The question is which of 14 crystals of space group P6_3/mmc reaches a density of 18.01 g/cm³, to within 0.80 g/cm³. Each candidate is calculated in turn using RPBE in VASP.

Below, the table lists the mean atomic mass of each candidate, which is already known.

| candidate | mean atomic mass (u) |
|---|---|
| Ca | 40 |
| Mn | 55 |
| Mg | 24 |
| Re | 186 |
| Nb | 93 |
| Lu | 175 |
| Ta | 181 |
| Sr | 88 |
| Ir | 192 |
| Be | 9 |
| W | 184 |
| Au | 197 |
| Pd | 106 |
| Y | 89 |

The next candidate was chosen using a trend from earlier results for crystals of space group P6_3/mmc: a higher mean atomic mass mostly goes with a higher density.

The first candidate is Re, and its density comes out as 20.50 g/cm³. Since the value is too high, the next candidate is Ta, with a lower mean atomic mass of 181 u. Its result is 15.71 g/cm³. The result is below the target, so we choose a crystal with a higher mean atomic mass, namely W (184 u). It gives 18.24 g/cm³. W meets the target with 18.24 g/cm³, after three runs.